## Choosing among crystals that contain tantalum by mean nearest-neighbour distance

The task is to find, among 14 crystals that contain tantalum, a crystal whose mean nearest-neighbour distance is 1.98 Å. A deviation of 0.03 Å is allowed. The calculations use r2SCAN in VASP 6.6.1, one crystal after another.

We start from the mean atomic mass, which is known for all candidates:

| candidate | structure | mean atomic mass (u) |
|---|---|---|
| TaSi2B | P3m1 | 61.98 |
| TaNbP2 | P-6m2 | 83.95 |
| ZrTaNb4N6 | C2/m | 60.65 |
| TaW4Mo3 | Cmmm | 150.52 |
| Ti2Ta2NbC5 | R3m | 61.06 |
| TiTaNbC3 | Pm | 59.63 |
| NaLiTaNbO6 | R3 | 39.98 |
| TaNbC | P31m | 95.29 |
| HfTa2NbC4 | C2/m | 85.17 |
| TaMo3 | Cu3Au type | 117.20 |
| TaVO4 | I4_1md | 49.31 |
| TaNbSe5 | Pmm2 | 95.53 |
| TaNb3Bi2As2 | Pmm2 | 128.43 |
| TaNbW2S7O | Cm | 73.50 |

To choose, we look at earlier results for crystals that contain tantalum. There, a larger mean nearest-neighbour distance mostly goes with a higher mean atomic mass. The search begins with TaNb3Bi2As2, which gives 2.71 Å. The result lies above the target. So we turn to NaLiTaNbO6, which has a lower mean atomic mass of 39.98 u. Its value is 1.96 Å. This matches the target of 1.98 Å, so this crystal is the answer.